**Searching crystals that contain barium for a crystal of given formation energy**

Goal: find, among 13 crystals that contain barium, one with a formation energy of -2.4577 eV/atom (±0.0800 eV/atom). Each candidate is calculated in turn with PBE in Quantum ESPRESSO. The table gives the mean atomic mass, known beforehand for all candidates.

```
candidate,structure,mean atomic mass (u)
Ba2TaGaO6,P4/mmm,62
Ba2MnSnO6,P-3m1,54
Ba2RuSnO6,P4/mmm,59
Ba2SbPO6,Fm-3m,52
BaHfCCl,R3m,91
BaSrF4,Imma,50
Ba3Ca,Fm-3m,113
Ba2ZrRuO6,P4/mmm,56
Ba3Ti2SnO9,P4/mmm,51
Ba2CrSi2O8,P4bm,39
BaZr3O6,P4/mmm,51
Ba3VO5,I4/mcm,60
Ba2In2O5,Ima2,65
```

Going by past results for crystals that contain barium, those with a higher mean atomic mass mostly show a higher formation energy, and the candidate is chosen accordingly. Starting with Ba2CrSi2O8: -2.6994 eV/atom. Too low. A higher mean atomic mass should help, so the next candidate is BaSrF4, with a mean atomic mass of 50 u. It gives -3.8938 eV/atom. That went against the rule of thumb: BaSrF4 is further from the target, so more than the mean atomic mass matters. As the value fell short of the target, BaHfCCl, whose mean atomic mass is higher at 91 u, was calculated next and gave -0.8277 eV/atom. By a linear estimate the target needs a mean atomic mass of about 69 u. I ran Ba2In2O5 (65 u), the nearest remaining, and got -2.0507 eV/atom. A straight line through the last two results puts the target at a mean atomic mass of about 56 u. Closest among those left is Ba2ZrRuO6 (56 u), which gives -2.4949 eV/atom. So this one matches -2.4577 eV/atom, and the search ends here.